### Solution sheet: effective electron mass of crystals that contain indium

Task: among 13 crystals that contain indium, find one with an effective electron mass of 0.36 mₑ, within 0.04 mₑ. Each candidate is calculated in turn with r2SCAN in the unnamed code. The table below gives the band gap for each candidate. The values come from earlier calculations.

| candidate | structure | band gap (eV) |
|---|---|---|
| AlIn2N3 | Immm | 1.391 |
| InP | zinc blende | 1.029 |
| Ga7InAs8 | Pm | 0.735 |
| GaInTeS2 | Cc | 2.123 |
| Y7ScIn4N12 | I4/mmm | 0.524 |
| YIn4N5 | C2/m | 0.838 |
| InBiC3N6 | R3c | 2.998 |
| ScInO3 | Pmn2_1 | 2.951 |
| In5As2P3 | Imm2 | 0.568 |
| AlGa2In2As5 | I-4m2 | 0.751 |
| AlGaIn2Se3S3 | P1 | 0.748 |
| La2AlInO6 | R-3 | 4.908 |
| In5BN6 | P31m | 0.423 |

For crystals that contain indium, those with a larger band gap mostly have a larger effective electron mass. This guides the choice. The calculation for Ga7InAs8 comes first. It gives an effective electron mass of 0.05 mₑ. The result is below the target. We pick a crystal with a larger band gap. This is AlIn2N3, at 1.391 eV. It gives 0.15 mₑ. The last two results give a straight line. The target lies at a band gap of about 2.769 eV. Of the candidates left, ScInO3 is closest (2.951 eV). It gives 0.37 mₑ. This crystal fits. The search stops here.